## Tuning the volume per atom of NbVPC (P-6m2) by biaxial strain in the (10-10) plane

This brief looks for the biaxial strain in the (10-10) plane at which NbVPC (P-6m2) has a volume per atom of 12.279 Å³, to within 0.020 Å³. The calculations use PBE and are run with CP2K. For reference, the available settings are -2.4, -1.6, -0.8 and 0 %, and no others.

The search starts at −2.4 %, with a result of 12.055 Å³. It is known that stretching a crystal usually gives it more volume. With the current value too low, the next setting to try is −1.6 %, which yields 12.170 Å³. From the last two runs, a linear estimate gives roughly −0.84 %. The next run is at −0.8 %, the nearest available setting, with a result of 12.289 Å³. This lies within the tolerance, so the search ends after three runs.